Search of films that contain phosphorus for a specified value of surface energy

The aim is to identify which of 12 films that contain phosphorus has a surface energy of 0.429 J/m², within 0.070 J/m². The surface energy is calculated for one candidate at a time, using LDA in SIESTA. The table below lists the previously calculated mean nearest-neighbour distance for each of the candidates.

```
candidate       crystal structure    film  mean nearest-neighbour distance (Å)
Al4PN3(11-20)                P3m1   4.9 Å                                1.891
Ga3AsP2(010)                 Imm2   5.8 Å                                2.360
BaNiAgP2(100)               I-4m2   8.2 Å                                2.450
VP(11-20)               NiAs type  11.0 Å                                2.315
AlP(11-20)               wurtzite   7.7 Å                                2.322
NaSnP(11-20)               P6_3mc   5.8 Å                                2.613
Na3P(0001)               P6_3/mmc   8.8 Å                                2.835
Ca4SbPO(100)                 I4mm   4.5 Å                                2.471
Ga3As2P(11-20)               P3m1   7.9 Å                                2.379
Ba2PCl(11-20)                R-3m   6.8 Å                                3.053
InP(10-10)               wurtzite  14.6 Å                                2.509
WP(100)                      Pnma  14.2 Å                                2.436
```

Previous calculations on films that contain phosphorus show a tendency for the surface energy to be lower when the mean nearest-neighbour distance is larger. This tendency informs the choice of the next candidate.

1. BaNiAgP2(100) is taken as the first candidate. The calculated surface energy is 0.908 J/m².
2. Since the result exceeds the target, the next candidate should have a larger mean nearest-neighbour distance. NaSnP(11-20), at 2.613 Å, is selected and yields 0.669 J/m².
3. The straight line through the two latest results reaches the target at a mean nearest-neighbour distance near 2.777 Å. Na3P(0001), whose mean nearest-neighbour distance of 2.835 Å is the closest among those left, gives 0.439 J/m².

This crystal meets the criterion, and no further candidates need to be examined.